Among 12 single layers, we look for one whose ionisation energy equals 5.404 eV within 0.060 eV. VASP calculates the ionisation energy at the HSE06 level for one candidate at a time. The structures are relaxed with PBEsol first and then used as they are.

We already know the band gap of each candidate from earlier calculations, listed here.

| candidate | band gap (eV) |
|---|---|
| WMo2Se2S4 | 2.292 |
| Zr3TiSe8 | 0.606 |
| SnBi2Te4 | 1.099 |
| AlN | 4.041 |
| CrSBr | 2.013 |
| BN | 5.618 |
| Zr8Te3Se5S8 | 0.694 |
| Sn4TeSe3 | 0.974 |
| InBiTeSe2 | 0.228 |
| NbReW2S8 | 1.619 |
| GaN | 3.578 |
| VCl3 | 2.830 |

For single layers, earlier results link a larger band gap to a higher ionisation energy in most cases, and the search follows this trend. First, GaN yields 6.088 eV. The result exceeds the target. We move to a smaller band gap and take WMo2Se2S4 (2.292 eV), which yields 6.014 eV. That is too high, so the next candidate has a smaller band gap: SnBi2Te4, at 1.099 eV. It gives 5.363 eV. This crystal satisfies the target of 5.404 eV within the tolerance, and the search closes after three runs.